Which of the crystals of space group Pm that contain nitrogen has the wanted band gap

I want to find, among 9 crystals of space group Pm that contain nitrogen, one with a band gap of 2.7 eV within 0.1 eV. Each candidate is calculated separately with r2SCAN in VASP. The table below shows the mean nearest-neighbour distance for every candidate, taken from earlier calculations.

| candidate | mean nearest-neighbour distance (Å) |
|---|---|
| Sc2ZnSnN4 | 2.06 |
| Si2SnN4 | 1.77 |
| In6As4PN | 2.47 |
| Hf3Ge3N8 | 1.90 |
| La2Lu2N3F3 | 2.30 |
| Ta3Nb3CN5 | 2.09 |
| HfZnAl2N4 | 1.92 |
| Si3C3N8 | 1.55 |
| TiNb2CN2 | 2.09 |

In earlier results for crystals of space group Pm that contain nitrogen, the band gap is mostly smaller when the mean nearest-neighbour distance is larger. This tells me which candidate to try. For Hf3Ge3N8, my first candidate, I obtain 1.8 eV. The value is too low, so the next candidate is Si2SnN4, with a smaller mean nearest-neighbour distance of 1.77 Å. It yields 2.7 eV. This crystal meets the requirement, and the search ends.